The search runs over 14 crystals of four elements. The target maximum zone-centre phonon frequency without LO shift is 367 cm⁻¹, within 20 cm⁻¹. One candidate at a time gets a MACE-MPA-0 calculation in MACE. Earlier calculations already give the mean nearest-neighbour distance for each candidate. The table shows them.

| candidate | mean nearest-neighbour distance (Å) |
|---|---|
| Al7Rh3WMo (P312) | 2.6328 |
| CsGaSO (Pmm2) | 2.2907 |
| Cr3Mo3CN5 (P3m1) | 2.0821 |
| YAl4InN6 (Cm) | 1.9569 |
| NbAlCO (P3m1) | 1.9699 |
| Lu2ScAlO6 (P4/mmm) | 2.0269 |
| Cu3Bi2PS6 (P-3m1) | 2.5698 |
| NbPb2SbO6 (Amm2) | 2.0135 |
| Zn2CdTe2S (Cm) | 2.5170 |
| La2TiNiO6 (P4/mmm) | 2.0846 |
| NaCu3SO (R3m) | 1.9487 |
| Mg3HgSeS3 (P3m1) | 2.5102 |
| Sc3AlIn2N6 (C2/m) | 2.1861 |
| CrCoRuSi (F-43m) | 2.5108 |

For crystals of four elements, a larger mean nearest-neighbour distance mostly goes with a lower maximum zone-centre phonon frequency without LO shift. That is what earlier results show. So it guides which candidate we pick. We calculate NaCu3SO first and get 560 cm⁻¹. The result is too high, so the next mean nearest-neighbour distance should be larger. Sc3AlIn2N6 has 2.1861 Å. It gives 558 cm⁻¹. The value is above the target. Next comes a crystal with a larger mean nearest-neighbour distance: Mg3HgSeS3, at 2.5102 Å. Its result is 362 cm⁻¹. That is close enough to the target. This crystal is the one, and it took three runs to find.